At which share of Ba replaced by Sr does the mean nearest-neighbour distance of BaSnO3 (cubic perovskite) reach 2.225 Å, within 0.002 Å? I answer this with SevenNet-l3i5 calculations in SevenNet. For this exercise, runs are possible at 0, 25, 75 and 100 % only.

I begin with 75 %, which yields 2.234 Å. Since the result is too high and one run shows no direction, I add a run at 100 %. It gives 2.226 Å. That is close enough to 2.225 Å, and the search ends.